At which share of Ga replaced by Si does the formation energy of CaGa4 (C2/m) reach -0.119 eV/atom, within 0.006 eV/atom? Calculations with PBE in CP2K answer this. Runs are possible only at 0, 25, 50 and 75 %.

A first run at 25 % yields -0.267 eV/atom. To find the direction from a result that is too low, a second run is made at 75 %, giving -0.107 eV/atom. Since the results at 25 % and 75 % bracket the target, 50 % is tried next and gives -0.137 eV/atom. The target -0.119 eV/atom lies between the results for the neighbouring settings 50 % and 75 %, but neither is within the tolerance. The closest is 75 %, with -0.107 eV/atom. A straight line between the two results reaches the target at about 65 %.